At which strain along [0001] under uniaxial stress does the band gap of Cs3BrCl2 (P-6m2) reach 6.925 eV, within 0.005 eV? We answer this with G0W0@PBE calculations in ABINIT 10.8.3. The structures used here come from an earlier relaxation with PBEsol, a different method. The choice is limited to -0.8, 0, +0.8 and +1.6 %, the only settings at which runs can be made.

A first run at 0 % gives 6.898 eV. The result lies below the target. A second run at -0.8 % shows which way to go: it gives 6.926 eV. This meets the target within the tolerance, and the search ends. An interpolation between the runs puts exactly 6.925 eV at about -0.771 %.